Strain along [110] under uniaxial stress as a route to a target Debye temperature in MgS (rock salt)

Calculations with PBEsol in Quantum ESPRESSO 7.5 serve to find the strain along [110] under uniaxial stress that brings the Debye temperature of MgS (rock salt) to 580 K, to within 1 K. Calculations are available only at -3, -1.5, 0, +1.5 and +3 %, so the answer must be chosen from these settings.

The search begins at -3 % with a value of 586 K.

A value above the target at the extreme first setting leaves only the settings on one side. Of these, -1.5 % comes next and yields 580 K.

The result is within the tolerance, which ends the search after two runs.